### Screening crystals of space group P4/mmm by elastic constant C33

We search 11 crystals of space group P4/mmm for one with an elastic constant C33 of 198 GPa, within 10 GPa, and calculate the elastic constant C33 with SevenNet-l3i5 in SevenNet 0.13.0 for one candidate at a time.

Earlier calculations provide the mean nearest-neighbour distance of each candidate, listed below.

\begin{tabular}{lr}
\hline
candidate & mean nearest-neighbour distance (Å) \\
\hline
Ti2Al8NiCu & 2.57 \\
NbSF2 & 2.15 \\
MnCoNi6 & 2.49 \\
RbLaRu2O6 & 2.15 \\
Ba2ScBiO6 & 2.28 \\
CaHf2PbO6 & 2.23 \\
Sr6GaBiO2 & 2.80 \\
BaAl4Si3 & 2.68 \\
Sr2NbAlO6 & 2.10 \\
CaFe2PbO6 & 2.09 \\
Ti2AlRu & 2.69 \\
\hline
\end{tabular}

Among crystals of space group P4/mmm, a larger mean nearest-neighbour distance mostly goes with a lower elastic constant C33, according to earlier results. The search uses this to pick candidates.

1. The first candidate is CaHf2PbO6, and its elastic constant C33 comes out at 335 GPa.
2. The last value lies above the target, so the next candidate needs a larger mean nearest-neighbour distance. We choose Ti2Al8NiCu (2.57 Å), which gives 203 GPa.

This crystal is the one the search looks for, so it ends here.